## Finding the biaxial strain in the (0001) plane at which NaNbO3 (R3m) has the volume per atom we want

Take NaNbO3 (R3m). We change its biaxial strain in the (0001) plane until the volume per atom is 13.26 Å³, within 0.02 Å³. The calculations are MACE-MPA-0, done in MACE 0.3.16. There are runs at 0, +0.8, +1.6 and +2.4 %. Those are the only settings we can use.

The search begins at 0 %, which gives 13.12 Å³.

The value came out too low. What we know is that stretching a crystal usually gives it more volume. So +1.6 % is the sensible next step. It gives 13.38 Å³.

The last two runs define a straight line. That line reaches the target around +0.86 %. So we go to +0.8 %, which gives 13.25 Å³.

This is close enough to 13.26 Å³. We are done, after three runs.